# Selecting one of the crystals of space group P-3m1 that contain carbon by its density

The density of 10 crystals of space group P-3m1 that contain carbon is not yet known. One with 8.684 g/cm³, within 0.200 g/cm³, is wanted. They are calculated one at a time with LDA in SIESTA.

Known beforehand is the mean atomic mass of every candidate:

| candidate | mean atomic mass (u) |
|---|---|
| Ti3V3Al2C4 | 33.20 |
| Ti3Al2Mo3C4 | 44.45 |
| TiAlWC | 67.67 |
| HfNbAlC | 77.60 |
| Ti3Al2W3C4 | 66.43 |
| VMoC2 | 42.73 |
| Ti2CN | 30.44 |
| NbAlSiC | 40.00 |
| K2PtC2 | 59.46 |
| WMoC2 | 75.95 |

For crystals of space group P-3m1 that contain carbon, earlier results link mean atomic mass and density. A higher mean atomic mass usually comes with a higher density. The next candidate is chosen on this basis. The first calculation, for WMoC2, gives 12.366 g/cm³. Since this exceeds the target, the search moves to a lower mean atomic mass. Ti3Al2Mo3C4 has 44.45 u and gives 6.201 g/cm³. By a straight line through the last two results, the target lies near a mean atomic mass of 57.14 u. K2PtC2 comes closest among the rest (59.46 u) and gives 4.410 g/cm³. This is a step away from the target, contrary to the rule of thumb. The mean atomic mass of K2PtC2 did not predict it well. The search continues. Since the value is too low, we move to a higher mean atomic mass. The candidate is TiAlWC (67.67 u), which gives 8.625 g/cm³. This crystal matches the target. The search ends after four runs.